# Which biaxial strain in the (11-20) plane gives AlP (wurtzite) the maximum zone-centre phonon frequency without LO shift we want?

We want to know at which biaxial strain in the (11-20) plane the maximum zone-centre phonon frequency without LO shift of AlP (wurtzite) comes to 459.57 cm⁻¹, allowing 1.00 cm⁻¹ either way. r2SCAN calculations in GPAW 26.7.0 will tell us. The settings you can choose from are -3.6, -2.4, -1.2 and 0 %, and nothing in between can be run.

At 0 %, the first calculation gives 437.57 cm⁻¹. Our first run sat at the end of the range of settings, and its value came out too low. Only settings on one side remain, so we try -1.2 % next, which gives 445.42 cm⁻¹. The linear estimate from the last two runs is about -3.4 %. Of the available settings, -3.6 % is nearest. It gives 459.98 cm⁻¹. We are within the tolerance now, so the search stops here after three runs.

The table gives the complete set of runs described above, from first to last.

```
strain (%)  max. phonon at Γ, no LO shift (cm⁻¹)
0                                         437.57
-1.2                                      445.42
-3.6                                      459.98
```